To find the biaxial strain in the (0001) plane at which Zn2SeS (P3m1) has a minimum direct gap of 1.263 eV (within 0.004 eV), I ran a series of PBEsol+D3(BJ)+SOC calculations with GPAW 26.7.0. The crystal structures were relaxed beforehand with PBEsol. The calculations can only be done at 0, +1.5, +3 and +4.5 %, not at values in between.

Starting at +4.5 %, the calculation yields 1.163 eV. The first run used the setting at the very end of the range, and its result was too low, so the search continued with the settings on the only side left, beginning with +1.5 %. It gave 1.262 eV. That is within the tolerance of the target, so the search stops here.